Search over strain along [100] under uniaxial stress for Ta3CN2 (Amm2), target volume per atom 11.901 Å³ within 0.008 Å³, using PET-OMat-S in UPET 0.3.1. Runs are possible only at 0, +0.8, +1.6 and +2.4 %.

Beginning at 0 %: 11.744 Å³. Stretching a crystal usually gives it more volume. With the value too low, this points to +0.8 %, which gives 11.797 Å³. The last two points, joined by a straight line, give about +2.37 %. Closest available is +2.4 %, giving 11.901 Å³. That meets the target of 11.901 Å³ within tolerance after three runs. Search complete.